We search 10 crystals of three elements for one with a longitudinal speed of sound of 5.1 km/s, allowing 0.1 km/s either way. Each candidate is calculated on its own, with rev-vdW-DF2 in VASP 6.6.1.

We already have the mean atomic mass for all candidates, as listed here:

| candidate | mean atomic mass (u) |
|---|---|
| ScHfN2 (P4/mmm) | 62.9 |
| Sn2TeSe (P4/mmm) | 111.0 |
| CsLiSe (P4/nmm) | 72.9 |
| HfPtSi (half-Heusler) | 133.9 |
| Pb2TeSe (P4/mmm) | 155.2 |
| Ge2SeS (P4/mmm) | 64.1 |
| Cd3Te2Se (P-3m1) | 111.9 |
| Sr2MgS3 (P-3m1) | 49.3 |
| Ge2TeSe (P4/mmm) | 88.0 |
| Sb2TeSe2 (C2/m) | 105.8 |

For crystals of three elements, a higher mean atomic mass mostly goes with a lower longitudinal speed of sound, as earlier results show. That helps us decide which candidate to try.

We begin with Cd3Te2Se, and the result is 3.5 km/s. Too low. So we look for a lower mean atomic mass and choose Ge2SeS, at 64.1 u. Its result is 5.0 km/s. That is the crystal we wanted. The search ends here.